Our target is a maximum atomic spin moment of 2.031 μB for Fe4Te3S (I4mm), within 0.007 μB. We vary the pressure and calculate each setting with LDA in CP2K 2026.2. These calculations start from structures that we relax beforehand with PBE+D3(BJ). We restrict the search to 0, 3, 6 and 12 GPa, since the setup allows runs at these settings only.

We begin with a run at 3 GPa, which gives 2.059 μB. Too high so far. To learn which way to go, we add a run at 0 GPa, which gives 2.107 μB.

A linear estimate from the last two runs puts the target near 4.8 GPa. We run the nearest available setting, 6 GPa, and get 2.027 μB. This lies within the tolerance, and the search closes after three runs.

We list the runs from this report in the table below, keeping the order in which they were made.

```
pressure (GPa)	max. spin moment of an atom (μB)
3	2.059
0	2.107
6	2.027
```